The aim is to find, among 8 point defects in crystals that contain germanium, one with a maximum gap near the Fermi level of 1.6 eV to within 0.1 eV. Each candidate is calculated in turn with PBEsol in the unnamed plane-wave code. Earlier calculations give the distance to the site's neighbours of each candidate:

| candidate | crystal structure | defect | mean distance to neighbours (Å) |
|---|---|---|---|
| In2SiGeO7 | Cm | Sn-doped, cell of 44 atoms | 1.9475 |
| GeSb2Te4 | – | Sn-doped, sheet, cell of 28 atoms | 3.0763 |
| GeSe | – | Cu-doped, sheet, cell of 32 atoms | 2.3654 |
| Si3Ge5Sn2 | C2 | Al-doped, cell of 30 atoms | 2.4673 |
| GeO2 | P4_2/mnm | Se-doped, cell of 48 atoms | 1.9949 |
| ZnGeP2 | I-42d | Cd-doped, cell of 40 atoms | 2.4923 |
| Si4Ge | R-3m | B-doped, cell of 40 atoms | 2.0892 |
| Si3Ge3N8 | Pm | 16.7% Al | 1.8374 |

In earlier results for point defects in crystals that contain germanium, the distance to the site's neighbours and the maximum gap near the Fermi level mostly moved in opposite directions, with a larger distance to the site's neighbours matching a smaller maximum gap near the Fermi level. This informs which candidate comes next. The first result, for Sn-doped In2SiGeO7, is 2.3 eV. Too high. The next choice is B-doped Si4Ge, whose distance to the site's neighbours of 2.0892 Å is larger, and its result is 0.3 eV. From the last two results, a linear estimate points to a distance to the site's neighbours of roughly 1.9971 Å. Among those left, Se-doped GeO2 is closest with 1.9949 Å. It returns 1.6 eV. This is within the tolerance, so this crystal is the one sought.